### Finding the right share of N replaced by C for a chosen lattice parameter a in Ta2N (P-31m)

At which share of N replaced by C does the lattice parameter a of Ta2N (P-31m) reach 5.3587 Å, within 0.0030 Å? Calculations with MACE-MPA-0 in MACE can answer this. Runs were possible at a fixed set of settings only. These were 0, 33.3, 66.7 and 100 %.

We start at 66.7 %. The result is 5.3933 Å. The result is above the target. We need a second point to learn the direction. At 33.3 %, we get 5.3745 Å. A linear estimate from the last two results points to about 5 %. We run the closest setting, 0 %, and get 5.3593 Å. The value is within the tolerance. No further runs are needed.